# Tuning the density of Ni (fcc) by share of Ni replaced by Pd

This section determines the share of Ni replaced by Pd at which the density of Ni (fcc) reaches 10.9 g/cm³, within 0.1 g/cm³, using PET-OMat-S calculations in UPET. Calculations are available only at the settings 0, 25, 50, 75 and 100 %.

At 50 %, the initial run gives 10.4 g/cm³. The result lies below the target. Since one run alone does not indicate the direction, a second run follows at 25 %, giving 9.8 g/cm³.

A straight line through the last two runs reaches the target at about 71 %. The nearest available setting is 75 %, which gives 11.0 g/cm³. This value lies within the tolerance of the target, so the search stops here.